Screening crystals of space group P3m1 that contain nitrogen for a given lattice parameter a

My goal was to find, among 15 crystals of space group P3m1 that contain nitrogen, one whose lattice parameter a comes to 3.4321 Å within 0.0100 Å. I ran SevenNet-l3i5+D3(BJ) calculations in SevenNet for one candidate at a time.

The mean atomic mass is already known for every candidate, and I list it below.

| candidate | mean atomic mass (u) |
|---|---|
| ScAl3N4 | 23 |
| Ga2InN3 | 49 |
| AlIn3N4 | 53 |
| AlGa2N3 | 35 |
| AlIn2N3 | 50 |
| GaIn3N4 | 59 |
| YAlN2 | 36 |
| GaAlN2 | 31 |
| GaInN2 | 53 |
| MgGeN2 | 31 |
| Al3P2N | 26 |
| GaAl3N4 | 26 |
| ScAlN2 | 25 |
| InAlN2 | 42 |
| AlCuNCl | 35 |

For crystals of space group P3m1 that contain nitrogen, previous results suggest that a higher mean atomic mass tends to mean a larger lattice parameter a, and I picked candidates accordingly. First up was AlGa2N3, at 3.1643 Å. As the last result was too low, the search moved to a higher mean atomic mass and took GaIn3N4 (59 u), giving 3.4666 Å. Too high. Next I took AlIn3N4, whose mean atomic mass is lower (53 u), and got 3.4380 Å. So this is the crystal I was looking for, and I stopped after three runs.